This section looks for an electron affinity of 3.932 eV, within 0.070 eV, among 12 films that contain sulfur. We compute the electron affinity of each candidate separately, with HSE06 in VASP. Before these calculations, the structures were relaxed with a different method, PBEsol.

The following table lists the band gap of the candidates. All values come from earlier calculations.

```
candidate         crystal structure                     film  band gap (eV)
Mg3TeSeS(100)                  Imm2                   10.7 Å           2.95
SnS(010)                       Pnma                    4.0 Å           1.83
PbS(110)                  rock salt                   18.8 Å           0.52
Mg2SnS3(010)                   Immm                    5.5 Å           2.76
Ge2TeS(11-20)                   R3m                    6.0 Å           0.86
Ca2SF2(11-20)                     –  10 Å, Ca at the surface           3.96
Cd2TeS(11-20)                  P3m1                    8.7 Å           2.43
AlAgS2(110)                   I-42d                    4.0 Å           3.79
Ag2GeS3(010)                 Cmc2_1                   10.4 Å           2.05
Pb4Se3S(110)                 P4/mmm                   15.1 Å           1.16
Ti2SO3(001)                       –    9 Å, S at the surface           3.18
MgZnCd2S4(11-20)               P3m1                   10.0 Å           3.20
```

Among films that contain sulfur, earlier results link a larger band gap to a smaller electron affinity in most cases. This guides the search.

1. Pb4Se3S(110) is calculated first. It gives 3.498 eV.
2. Too low. The next candidate should have a smaller band gap. PbS(110), at 0.52 eV, gives 3.960 eV.

This is the crystal that was sought.